At which thickness of a film with (110) faces does the electron affinity of RbH (rock salt) come to 0.75 eV? The tolerance is 0.01 eV. To answer this, I ran HSE06@PBE calculations in GPAW. The crystal structures had been relaxed with PBEsol before these calculations. We were limited to runs at 6.3, 8.4, 10.5 and 12.6 Å.

A first run is made at 8.4 Å. It gives 0.80 eV. So far the value is too high. A single run cannot show the direction. The next run is at 6.3 Å. It gives 0.89 eV.

The last step went the wrong way. So the next run is at 10.5 Å, on the other side. It gives 0.77 eV. The last step was in the right direction. More of the same change is needed. The run at 12.6 Å gives 0.75 eV. The result matches 0.75 eV within the tolerance. So the search stops after four runs.